At which biaxial strain in the (110) plane does the mean nearest-neighbour distance of Al2Ga3InP6 (P-4m2) reach 2.358 Å, to within 0.002 Å? Calculations with PBEsol in VASP answer the question. The available runs cover -3, -2, -1 and 0 % and nothing in between.

We start at 0 % and obtain 2.379 Å.
So far the result is too high, and stretching a crystal usually moves its atoms apart. That points the search toward -1 %, where the value becomes 2.371 Å.
Drawing a straight line through the last two points puts the target near -2.6 %. The closest setting we can use is -3 %, and it yields 2.355 Å.
The results at -3 % and -1 % bracket the target. A run at -2 %, between them, yields 2.363 Å.
Between -3 % and -2 %, neighbours among the available settings, the results bracket the target of 2.358 Å without either landing inside the tolerance. -3 % comes closest, at 2.355 Å. Linear interpolation places the target at about -2.6 %.